**A target formation energy among crystals of three elements**

Which of 11 crystals of three elements has a formation energy of -1.4033 eV/atom, within 0.1000 eV/atom? We calculate formation energy for one candidate at a time, at the PBE level with VASP.

From earlier calculations, the mean nearest-neighbour distance of every candidate is already known and is given in the following table.

```
candidate  structure  mean nearest-neighbour distance (Å)
Zr5SiN6         C2/m                               2.1336
Mg4SiGe3        Amm2                               2.7793
PdPt3Si4          Pm                               2.4413
NaLi2F3       I4/mmm                               2.0107
Al5Ni3Cu2     P4/mmm                               2.5156
ScAlO3            Cc                               1.8183
Mn3SnN         Pm-3m                               2.0970
TiVO4         P2_1/m                               1.7979
TaWN            P3m1                               2.1544
ZrGeN2        P4/mmm                               2.2936
FeCoNi2         P4mm                               2.4767
```

Within crystals of three elements, previous results link a larger mean nearest-neighbour distance mostly to a higher formation energy. The next candidate is chosen with this in mind.

The calculation for ScAlO3 comes first and returns -3.1954 eV/atom. Next is ZrGeN2, whose mean nearest-neighbour distance of 2.2936 Å is larger. Its result is -0.5152 eV/atom. The linear estimate for mean nearest-neighbour distance is about 2.1361 Å. Of the remaining candidates, Zr5SiN6 (2.1336 Å) is nearest and returns -1.3807 eV/atom. Matching the target of -1.4033 eV/atom, this crystal is the one sought, found after three runs.